Calculations with SevenNet-0 in SevenNet 0.13.0 are run on one candidate at a time to find which of 13 crystals that contain tin has an elastic constant C11 of 95.03 GPa, within 9.00 GPa. The mean nearest-neighbour distance of each candidate, from earlier calculations, is listed below.

```
candidate,mean nearest-neighbour distance (Å)
Ni2AuSn (Heusler),2.6874
Zr2SnPbO6 (P4/mmm),2.2737
Ge2SnN4 (R3m),2.0042
Cu5Au3Sn8 (P-3m1),2.6872
VSn3TeS7 (R3m),2.5120
Sn6O (P-31m),2.4350
Cs2SnPbF6 (P4/mmm),2.6076
Ni3Sn (Cu3Au type),2.6358
CdSnO3 (R3c),2.1144
Si7Sn (P-4m2),2.3918
In2CuSnO6 (P-6m2),2.0292
GeSnCO (R3m),2.0963
NiAu2Sn3 (R-3c),2.7302
```

Earlier results suggest that, within crystals that contain tin, the elastic constant C11 is mostly lower where the mean nearest-neighbour distance is larger. This informs the next choice.

1. The first candidate is GeSnCO, with an elastic constant C11 of 162.31 GPa.
2. That is too high. The next candidate has a larger mean nearest-neighbour distance: Zr2SnPbO6 (2.2737 Å), which gives 292.83 GPa.
3. Against the rule of thumb, Zr2SnPbO6 lands further from the target. The mean nearest-neighbour distance alone does not decide the outcome, and the search goes on. As the value is above the target, NiAu2Sn3 is chosen next for its larger mean nearest-neighbour distance of 2.7302 Å. It yields 91.11 GPa.

The search ends with NiAu2Sn3: 91.11 GPa, within tolerance, after three runs.